The search is among 10 crystals of four elements. The target is a bulk modulus of 123 GPa, within 7 GPa. Calculations are made singly, with SevenNet-0+D3(BJ) in SevenNet 0.13.0. For each candidate, mean nearest-neighbour distance has already been calculated. The results are given in the table.

| candidate | structure | mean nearest-neighbour distance (Å) |
|---|---|---|
| Zr2HfSiO8 | C2/m | 1.92 |
| Ba2LaNbO6 | C2/m | 2.20 |
| YSc4AlN6 | Cm | 2.16 |
| Ga2In2Se3S | P3m1 | 2.54 |
| Ga4GeSb2Te | Cm | 2.56 |
| SbI3Cl7F | P1 | 2.36 |
| In4Cu3AgS8 | C2 | 2.33 |
| LuScAl2O6 | P2_1/c | 1.84 |
| Hf2SiSnO8 | Cmm2 | 1.92 |
| LaY2ScO6 | R3 | 2.20 |

Earlier results for crystals of four elements show that those with a larger mean nearest-neighbour distance mostly have a lower bulk modulus. This is used to guide the choice. For LuScAl2O6, taken first, a bulk modulus of 151 GPa is found. The value is too high. The next candidate, Zr2HfSiO8, has a larger mean nearest-neighbour distance (1.92 Å). For it, 205 GPa is obtained. The result for Zr2HfSiO8 does not follow the rule of thumb. It is further from the target. More than the mean nearest-neighbour distance must matter. The search continues. Because the last value is too high, YSc4AlN6 is chosen next for its larger mean nearest-neighbour distance of 2.16 Å, yielding 211 GPa. For YSc4AlN6, the value moved the wrong way. The mean nearest-neighbour distance is therefore not the only factor. The search goes on. Being too high, this value points to a crystal with a larger mean nearest-neighbour distance. SbI3Cl7F, with 2.36 Å, is calculated next and gives 9 GPa. This is too low. So a crystal with a smaller mean nearest-neighbour distance is taken next: Ba2LaNbO6, with 2.20 Å. It gives 120 GPa. This is the crystal that was looked for, and the search ends.